At which pressure does the band gap of BaSe (rock salt) equal 1.743 eV, within 0.020 eV? Calculations with PBEsol in CP2K 2026.2 settle it. Settings are fixed in advance. They are 0, 2, 4 and 8 GPa, and runs are possible at these only.

The first run is at 2 GPa. It gives 1.863 eV. That is too high. The direction is not yet known. A second run goes at 4 GPa. It gives 1.755 eV. The run at 4 GPa gives 1.755 eV. That meets the target of 1.743 eV. The search took two runs.